## Finding a crystal with a given transverse speed of sound among crystals that contain iron

One candidate at a time, the transverse speed of sound is calculated with PBEsol in VASP until one of 11 crystals that contain iron gives 3.221 km/s within 0.060 km/s. Volume per atom of each candidate, from earlier calculations:

| candidate | structure | volume per atom (Å³) |
|---|---|---|
| LiFeN | P6_3mc | 10.459 |
| Nb2FeRuSb2 | P-4m2 | 18.098 |
| Nb4Fe3RuSb4 | P-43m | 17.567 |
| Sr2LuFeO6 | Fm-3m | 12.489 |
| FeRu | P4/mmm | 11.706 |
| InFe3C | Pm-3m | 11.097 |
| BaFe2As2 | I4/mmm | 19.004 |
| TiFeTe | half-Heusler | 16.318 |
| FeNi5 | Pmmm | 10.513 |
| FeNiPt2 | Pmmm | 13.109 |
| MnFe3 | Pmm2 | 9.907 |

For crystals that contain iron, volume per atom and transverse speed of sound have mostly moved in opposite directions in earlier results: a larger volume per atom, a lower transverse speed of sound. Candidates are picked accordingly. Starting with BaFe2As2, the transverse speed of sound comes out as 2.588 km/s. Since the value is below the target, TiFeTe follows, with its smaller volume per atom of 16.318 Å³. It gives 3.211 km/s. That matches the target within tolerance. The search ends with this crystal.